We search 10 films that contain tellurium for one with an ionisation energy of 4.847 eV, within 0.040 eV. One candidate at a time is calculated with LDA in VASP 6.6.1. The crystal structures were relaxed beforehand with a different method, PBE.

The table below lists the band gap for each candidate. These values come from earlier calculations.

```
candidate          crystal structure                    film  band gap (eV)
Ge4SnTe4S(010)                    Cm                   6.3 Å          0.636
HgCdTe2(11-20)                   R3m                   9.4 Å          0.812
ZnCdTeSe(11-20)                  R3m                  19.7 Å          0.841
Bi2Sb2Te3Se3(010)                 Cm                   8.4 Å          0.807
Ge2TeS(010)                       Cm                   4.0 Å          0.958
Ge2SnTe3(010)                     Cm                   4.3 Å          0.578
BeCdTeSe(11-20)                 P3m1                  12.5 Å          1.395
Na4MgTe2Cl2(100)              I4/mmm                  11.8 Å          1.232
SnPbTeS(11-20)                   R3m                  11.0 Å          0.476
Ga2Ag2TeS3(110)                    –  8 Å, Te at the surface          1.560
```

Among films that contain tellurium, a larger band gap mostly goes with a higher ionisation energy, as earlier results show. We use this to choose among the candidates.

1. The first candidate is Ge2TeS(010). Its ionisation energy comes out as 5.194 eV.
2. The result is above the target. The next choice is a crystal with a smaller band gap: Ge4SnTe4S(010), at 0.636 eV. It gives 5.159 eV.
3. To lower the result, we choose a smaller band gap. The candidate SnPbTeS(11-20) (0.476 eV) gives 4.718 eV.
4. From the last two results, a straight line points to a band gap near 0.523 eV. Ge2SnTe3(010) is nearest among those left, with 0.578 eV, and gives 4.860 eV.

This result is within the tolerance, so this is the crystal being sought.